Find, with MACE-MPA-0 in MACE 0.3.16, the share of Ba replaced by Sr that gives Ba3Zr2SnO9 (Cmmm) a lattice parameter a of 5.9507 Å within 0.0040 Å. The search is restricted to the settings 0, 33.3, 66.7 and 100 %.

The run at 0 % comes out at 5.9756 Å. Since the first run, at an end setting, already gave a value that is too high, only one side is left. Next: 33.3 %, giving 5.9511 Å. This matches 5.9507 Å within the tolerance. The search ends after two runs.